Here is the question. At which strain along [100] under uniaxial stress does the density of TiAu4 (I4/m) reach 16.017 g/cm³, within 0.004 g/cm³? We answer it with r2SCAN-L calculations in VASP. The catch is that runs exist for -1.5, -0.75, 0, +0.75 and +1.5 % and for nothing in between.

First try: 0 %. That gives 15.976 g/cm³. Right now we are too low. From physics, stretching a crystal usually lowers its density. So the next run should use -1.5 %. That run gives 16.016 g/cm³. This meets the target 16.017 g/cm³ within the tolerance. No more runs are needed.